**Which of the crystals of space group Fm-3m has the wanted density: work so far**

We are looking for a crystal among 13 crystals of space group Fm-3m whose density is 5.759 g/cm³, to within 0.200 g/cm³. Each candidate is calculated with MACE-MPA-0 in MACE 0.3.16, one after the other.

To guide the choice, the table gives the mean atomic mass of every candidate, which we already have.

| candidate | mean atomic mass (u) |
|---|---|
| TiNb3 | 81.65 |
| Ca2HfGeO6 | 42.73 |
| Sr2ScRuO6 | 41.73 |
| Li3Sb | 35.65 |
| Cs2AgPCl6 | 61.74 |
| La2ScInO6 | 53.36 |
| FeIr7 | 175.17 |
| Li3Bi | 57.45 |
| La2ScTiO6 | 46.66 |
| La2ScAlO6 | 44.58 |
| YTaGe2O6 | 51.11 |
| Ca2MgWO6 | 38.43 |
| RbPb2IO6 | 72.28 |

Earlier results for crystals of space group Fm-3m show that those with a higher mean atomic mass mostly have a higher density. We use this to guide the choice of candidates. The first candidate is La2ScTiO6, and its density comes out as 6.051 g/cm³. That is too high, so the next candidate should have a lower mean atomic mass. We chose La2ScAlO6, whose mean atomic mass is 44.58 u, and it gives 6.102 g/cm³. This is a step away from the target. La2ScAlO6 does not follow the rule of thumb, so the mean atomic mass cannot be the whole story. Since the value is too high, we picked Sr2ScRuO6, which has a lower mean atomic mass of 41.73 u. The result is 5.269 g/cm³. This falls short of the target. A candidate with a higher mean atomic mass is needed, and Ca2HfGeO6, with a mean atomic mass of 42.73 u, gives 5.834 g/cm³. This is within the tolerance, so this crystal is the one sought.